Finding the pressure that gives MoH3F3 (R3m) a set band gap

Using FLEUR MaX-R8.1 with LDA, we change the pressure for MoH3F3 (R3m) until its band gap lies within 0.010 eV of 2.332 eV. Before the property calculations, each structure was relaxed with HSE06+D3. Calculations are limited to the settings 0, 4, 8 and 12 GPa.

A first calculation at 0 GPa yields 2.212 eV.

The first run used an end setting of the range and its result was too low, so only settings on one side remain. The next is 8 GPa, which gives 2.413 eV.

A straight line through the last two results points to roughly 4.8 GPa. We take 4 GPa, the nearest setting available, and get 2.332 eV.

The result is close enough to 2.332 eV, and the search ends here.